Goal: find the thickness of a film with (001) faces at which the band gap of ZrGeO4 (I4_1/a) reaches 5.84 eV, within 0.02 eV. Calculations with HSE06@PBE in GPAW. These calculations start from structures relaxed with PBEsol. Only 5.3, 7.9, 10.5 and 13.2 Å are open for calculation.

First run at 5.3 Å gives 5.56 eV. Too low on the first run, which already used an extreme setting. The search can only continue on the opposite side. 7.9 Å gives 5.79 eV.

The step went the right way but too little. At 10.5 Å the result is 5.85 eV. This is within tolerance of the target, so the search ends.